**Tuning the density of TiNi2RuSi8 (P2/m) by pressure**

The aim is to find the pressure that gives TiNi2RuSi8 (P2/m) a density of 4.867 g/cm³, to within 0.010 g/cm³. Runs with PET-OMat-S in UPET settle the question. Runs are available only at the following settings: 0, 2, 4 and 6 GPa.

The first run, at 0 GPa, gives 4.669 g/cm³. So far the result is too low. It is known that pressure raises the density, which points the search toward 4 GPa. That run gives 4.800 g/cm³. Drawing a straight line through the last two results puts the target near 6.0 GPa. The closest setting on offer is 6 GPa, and it gives 4.862 g/cm³. That falls within the tolerance, which completes the search in three runs.